## Adjusting biaxial strain in the (001) plane to reach a target density for MnIr (C2/m)

Search over biaxial strain in the (001) plane for MnIr (C2/m): the density should come to 15.40 g/cm³ within 0.04 g/cm³. Calculations: PBEsol, VASP. The available settings are -1.5, -0.75, 0, +0.75 and +1.5 %, and no runs can be made at other values.

First run at 0 %: 15.77 g/cm³. So far the result is too high. Because stretching a crystal usually lowers its density, the search moves to +0.75 %. The result there is 15.58 g/cm³. A straight line through the last two runs reaches the target at about +1.46 %. Nearest available setting: +1.5 %, giving 15.40 g/cm³. This is within the tolerance, so the search ends.